### ZrHfAl4C5 (R3m): setting the mean nearest-neighbour distance by biaxial strain in the (0001) plane

We want to know at what biaxial strain in the (0001) plane the mean nearest-neighbour distance of ZrHfAl4C5 (R3m) comes to 2.0864 Å, give or take 0.0010 Å. To find out, we run PET-OMat-S in UPET. Runs can only be done at the following settings: -1.5, -0.75, 0, +0.75 and +1.5 %.

Starting at 0 %, we obtain 2.0904 Å. It helps to remember that stretching a crystal usually moves its atoms apart. Our value is too high, so -0.75 % is the next setting on the right side, and it gives 2.0837 Å. No available setting hits the target. The settings -0.75 % and 0 % are neighbours, and 2.0864 Å falls between their results without either coming close enough. The best we have is -0.75 %, which gives 2.0837 Å. Interpolating linearly between them, the target would be reached at about -0.45 %.